**The thickness of a film with (10-10) faces needed for a set band gap of AlAs (wurtzite)**

Search over thickness of a film with (10-10) faces for AlAs (wurtzite), target band gap 2.01 eV within 0.03 eV, using HSE03 in VASP. Geometries come from an earlier relaxation with PBE. Settings other than 3.5, 7, 10.5 and 14 Å cannot be run.

Start at 3.5 Å, giving 3.00 eV.
Too high at the first run, which used the outermost setting. The next run therefore uses 10.5 Å and gives 2.09 eV.
The last step helped but fell short, so 14 Å is next, giving 2.01 eV.
This is within tolerance, and the search ends after three runs.